## A screen of crystals that contain yttrium for a chosen band gap

Calculations with LAK in VASP, performed for one candidate at a time, were used to find which of 11 crystals that contain yttrium has a band gap of 5.110 eV, within 0.200 eV. Prior to these calculations, all structures were relaxed with r2SCAN. For every candidate, the mean atomic mass is available beforehand, as listed below.

\begin{tabular}{lr}
\hline
candidate & mean atomic mass (u) \\
\hline
YScSi2O7 (C2) & 27.5 \\
LaYSc2O6 (P-3m1) & 41.4 \\
YMgPt (P-62m) & 102.8 \\
Y4Sb2S3 (P-43m) & 77.3 \\
Y2TaAs3O (Immm) & 85.6 \\
Y2GaInAs4 (P4/mmm) & 82.8 \\
Y4HfSi3O14 (R-3m) & 38.3 \\
YAl4Ni3 (Im-3m) & 46.6 \\
SrYFe2O5 (P4/mmm) & 40.9 \\
LuYAl2O6 (R3) & 41.4 \\
YAlO3 (Imma) & 32.8 \\
\hline
\end{tabular}

In earlier results for crystals that contain yttrium, those with a higher mean atomic mass were mostly found to have a smaller band gap, and the candidates were selected accordingly. With Y2TaAs3O as the first candidate, the band gap is 0.000 eV. With the value below the target, we turned to YAlO3, whose mean atomic mass is lower at 32.8 u, giving 5.081 eV. With this result within the tolerance, the crystal meets the target of 5.110 eV, and no further candidates were examined.